**The ionisation energy across films with (11-20) faces that contain oxygen: a search for a set value**

The aim is to identify, among 8 films with (11-20) faces that contain oxygen, a crystal whose ionisation energy is 6.04 eV within 0.08 eV. Candidates are calculated sequentially with PBEsol, using VASP 6.6.1.

Values of mean nearest-neighbour distance for the candidates, as obtained in earlier calculations, are collected below.

| candidate | crystal structure | film | mean nearest-neighbour distance (Å) |
|---|---|---|---|
| InAgO2(11-20) | R-3m | 9.9 Å | 2.07 |
| LiGaO2(11-20) | R-3m | 5.8 Å | 1.91 |
| InCuO2(11-20) | P6_3/mmc | 5.0 Å | 1.88 |
| AlGaIn2O6(11-20) | R-3 | 5.3 Å | 1.91 |
| BaTaSbO6(11-20) | P312 | 5.4 Å | 1.98 |
| MgSiO3(11-20) | R3c | 7.3 Å | 1.74 |
| AlInO3(11-20) | R3m | 6.5 Å | 1.88 |
| La2O3(11-20) | P-3m1 | 9.8 Å | 2.32 |

Earlier results for films with (11-20) faces that contain oxygen show that those with a larger mean nearest-neighbour distance mostly have a lower ionisation energy. This guides the choice of candidates.

1. AlInO3(11-20) is calculated first. Its ionisation energy is 6.56 eV.
2. This is above the target, so a crystal with a larger mean nearest-neighbour distance is taken next: LiGaO2(11-20), with a mean nearest-neighbour distance of 1.91 Å. It gives 6.06 eV.

The value is within the tolerance of the target, so this is the crystal that was looked for, and two runs were needed.